To find the share of Ti replaced by Hf at which the lattice parameter b of Ba2SrTi3O9 (Cmmm) comes to 17.1479 Å (within 0.0400 Å), I ran PBE calculations in VASP 6.6.1. The available runs are at 0, 33.3, 66.7 and 100 %, and computing at any other setting was not possible.

At 100 %, the first calculation comes out at 17.7049 Å. With the first run at the end of the range already too high, the search could only move one way. Running 66.7 % gave 17.4225 Å.

Based on a straight line through the previous two runs, about 34 % should do it. Running at 33.3 %, the nearest option, gives 17.1736 Å. That is within tolerance of the target, so the search stops here.

For reference, this table lists every run from the steps above, in order.

| share replaced (%) | b (Å) |
|---|---|
| 100 | 17.7049 |
| 66.7 | 17.4225 |
| 33.3 | 17.1736 |